## Searching crystals that contain sulfur for a chosen transverse speed of sound

Using the chgnet package with CHGNet 0.3.0+D3(BJ), the transverse speed of sound is calculated for one candidate at a time, to find which of 8 crystals that contain sulfur has a value of 1.67 km/s, within 0.03 km/s.

For each candidate, the volume per atom has been calculated before, and the values are given in the table below.

| candidate | structure | volume per atom (Å³) |
|---|---|---|
| Mg2SeS | R3m | 24.0 |
| Cd4TeS3 | P-43m | 27.5 |
| MgZnSeS | P3m1 | 22.6 |
| Hg2SeS | R3m | 27.5 |
| CdS | zinc blende | 25.3 |
| ZnCdSeS | P3m1 | 23.9 |
| Cd4Te3S | P-43m | 32.1 |
| Zn2SeS | R3m | 21.1 |

For crystals that contain sulfur, previous calculations suggest that a larger volume per atom usually goes together with a smaller value of the transverse speed of sound. The search made use of this trend.

For the first candidate, Mg2SeS, the calculated transverse speed of sound is 1.33 km/s. Since the result is below the target, a crystal with a smaller volume per atom is chosen next. This is Zn2SeS, whose volume per atom is 21.1 Å³, and it gives 1.76 km/s. The last two results give a straight line. The target lies at a volume per atom of about 21.7 Å³. Of the candidates left, MgZnSeS is closest (22.6 Å³). It gives 1.67 km/s. With this value inside the tolerance, this crystal is the one that was looked for.